This section searches 13 crystals that contain silicon for one with a mean nearest-neighbour distance of 2.4133 Å, to within 0.0400 Å. Candidates are calculated one at a time with MACE-MPA-0 in MACE 0.3.16. The table below lists the candidates together with their mean atomic mass, which is already known.

```
candidate	mean atomic mass (u)
CeSi (Pnma)	84
MgSi2SnO6 (C2/c)	30
HfSi2GeS8 (P3m1)	47
Ru8SiGe7 (R3)	84
CoNi2Pd3Si3 (P3m1)	64
ZrSiO4 (P321)	31
HfSi2GeSn2N8 (Pm)	47
ZrHf2SiO8 (P2)	50
Zr3HfSi4 (Pm)	71
Nb2Mo2Si5Ge3 (Amm2)	61
Nb2SiC (P4/mmm)	56
SiGeS4 (P2_1)	38
Si2Ge3SnN8 (Pm)	36
```

For crystals that contain silicon, it is known from earlier results that the mean atomic mass and the mean nearest-neighbour distance mostly rise together: those with a higher mean atomic mass tend to have a larger mean nearest-neighbour distance. This served as a guide in choosing.

The search begins with Nb2Mo2Si5Ge3, for which the calculation gives 2.6594 Å.

With the result too high, HfSi2GeS8 is chosen next for its lower mean atomic mass of 47 u. It gives 2.1706 Å.

A linear estimate from the two most recent results places the target near a mean atomic mass of 54 u. Among the crystals left, Nb2SiC, with 56 u, is closest and yields 2.4064 Å.

This crystal therefore meets the target of 2.4133 Å, and no further candidates need to be examined.